# Which biaxial strain in the (001) plane gives the target strain normal to the plane for ZrHf2NbO8 (Pmm2)

To find out which biaxial strain in the (001) plane brought the strain normal to the plane of ZrHf2NbO8 (Pmm2) to -0.846 % (within 0.090 %), I did a series of calculations in VASP with PBEsol. Runs were possible at -2, -1, +1 and +2 % and at no other settings.

Starting at -2 %, I got 1.055 %. With the result too high, I used the fact that a crystal that is stretched in a plane usually gets thinner across it to pick the side of the next step. +1 % gave -0.435 %. The last two runs, joined by a straight line, pointed to about +1.8 %. The closest setting I could use was +2 %, and it gave -0.820 %. The result was within the tolerance, which ended the search after three runs.